Matching a maximum zone-centre phonon frequency without LO shift within crystals that contain titanium

The goal is to find, among 12 crystals that contain titanium, one with a maximum zone-centre phonon frequency without LO shift of 794 cm⁻¹ ± 20 cm⁻¹. Each candidate is calculated with MACE-MPA-0+D3(BJ) in MACE.

Previous calculations provide the volume per atom of every candidate, as listed below.

```json
[
  {"candidate": "Mg4TiSnO8", "structure": "P2/m", "volume per atom (Å³)": 10.81},
  {"candidate": "ZrHfTi2S8", "structure": "Pmm2", "volume per atom (Å³)": 21.40},
  {"candidate": "HfTiPb2O6", "structure": "Pmm2", "volume per atom (Å³)": 13.63},
  {"candidate": "Ti2Sn3S10", "structure": "C2/m", "volume per atom (Å³)": 20.64},
  {"candidate": "Sr3ZrTi2O9", "structure": "Cmmm", "volume per atom (Å³)": 12.86},
  {"candidate": "Ti3GeO8", "structure": "Cmmm", "volume per atom (Å³)": 10.23},
  {"candidate": "NaLaTi2O6", "structure": "P4/mmm", "volume per atom (Å³)": 11.74},
  {"candidate": "BaSrTi2O6", "structure": "Pmm2", "volume per atom (Å³)": 12.52},
  {"candidate": "KBaTiNbO6", "structure": "F-43m", "volume per atom (Å³)": 12.97},
  {"candidate": "Ti2BrN2Cl", "structure": "Pmm2", "volume per atom (Å³)": 17.34},
  {"candidate": "Ca2TiSnO6", "structure": "Fm-3m", "volume per atom (Å³)": 12.36},
  {"candidate": "BaTiO3", "structure": "P4mm", "volume per atom (Å³)": 13.04}
]
```

For crystals that contain titanium, earlier results link a larger volume per atom to a lower maximum zone-centre phonon frequency without LO shift in most cases. This trend guides which candidate is tried next.

The first candidate is Ti2BrN2Cl, with a maximum zone-centre phonon frequency without LO shift of 588 cm⁻¹.

The value falls short. BaTiO3, with a smaller volume per atom of 13.04 Å³, is tried next and gives 521 cm⁻¹.

Contrary to the rule of thumb, BaTiO3 moved the result away from the target. The volume per atom alone does not decide. Since the value is too low, we choose Ti3GeO8, whose volume per atom is smaller at 10.23 Å³. The result is 795 cm⁻¹.

The search therefore ends here, with this crystal as the one sought.